## A screen of crystals of two elements for a chosen density

Which of 9 crystals of two elements has a density of 2.8 g/cm³, within 0.2 g/cm³? We calculate the density one candidate at a time with PBE+D4 in GPAW. For every candidate, the mean atomic mass is already known and listed here.

```
candidate    structure  mean atomic mass (u)
MgB2            P6/mmm                 15.31
CoO          rock salt                 37.47
SiO2            P6_222                 20.03
CuO            WC type                 39.77
GaN             P6_3mc                 41.87
SnS2         CdI2 type                 60.94
CuI        zinc blende                 95.22
SnO2            rutile                 50.24
AuSn         NiAs type                157.84
```

Earlier results for crystals of two elements show that those with a higher mean atomic mass mostly have a higher density. We use this to guide the choice.

1. Our first calculation is for CuI, and it gives a density of 5.8 g/cm³.
2. We need to come down, so we try a lower mean atomic mass: GaN at 41.87 u, which gives 6.2 g/cm³.
3. This time the rule of thumb fails: GaN takes us further from the target, which shows that the mean atomic mass alone does not decide the outcome. We continue. Since the result is above the target, we pick a crystal with a lower mean atomic mass, namely MgB2 (15.31 u). It gives 2.7 g/cm³.

That lies close enough to 2.8 g/cm³, so this is the crystal the search was meant to find.